For AlGaCu2O4 (P-3m1), we vary the biaxial strain in the (0001) plane and calculate the volume per atom with PBEsol in VASP until it meets 10.423 Å³, within 0.030 Å³. Our setup supports runs at -1.2, 0, +1.2 and +2.4 % only.

The search begins at -1.2 %, with a result of 10.230 Å³.

Because stretching a crystal usually gives it more volume, a result that is too low points to +1.2 % as the next setting. That run gives 10.636 Å³.

The last two runs, joined by a straight line, point to roughly -0.1 %. At 0 %, the nearest available setting, the result is 10.433 Å³.

This lies within the tolerance of the target, so the search ends here.